A bulk modulus of 176.4 GPa, to within 8.0 GPa, is wanted from among 17 crystals that contain carbon. The bulk modulus is worked out in UPET 0.3.1 with PET-OMat-S, one crystal at a time. Each candidate has a known volume per atom from earlier calculations. They are as follows.

\begin{tabular}{lrr}
\hline
candidate & structure & volume per atom (Å³) \\
\hline
TaV4WC6 & P-6 & 9.8 \\
Fe3Ni3C2 & C2 & 9.9 \\
Si3GeC4 & P3m1 & 10.9 \\
TaGaC2 & P6\_3mc & 13.6 \\
Sc3SnC & Pm-3m & 18.7 \\
Ta2Nb3V2C7 & R3m & 10.7 \\
Mg2MnNi4RhC2 & I4/mmm & 11.5 \\
GePb3C2 & Cm & 23.3 \\
TaNbCN & Pma2 & 11.0 \\
Ta3VCr2C6 & P3 & 10.7 \\
Zr3HfAl2C2 & P3m1 & 17.2 \\
RuBC & P6\_3mc & 8.5 \\
ZrMoCN & P3m1 & 11.2 \\
ZrNb3C2 & Cm & 14.9 \\
Ta2MoC3 & C2/m & 11.0 \\
TaNbC2 & R-3m & 11.3 \\
ZrHfCN & P4/mmm & 12.3 \\
\hline
\end{tabular}

For crystals that contain carbon, earlier results link a larger volume per atom with a lower bulk modulus in most cases. That trend steers the choice of candidate.

1. For Fe3Ni3C2, the first candidate, the bulk modulus is 215.6 GPa.
2. Since the value is too high, Mg2MnNi4RhC2 is chosen for its larger volume per atom of 11.5 Å³. Its result is 169.1 GPa.

The crystal matches the target of 176.4 GPa, so no further crystals need checking.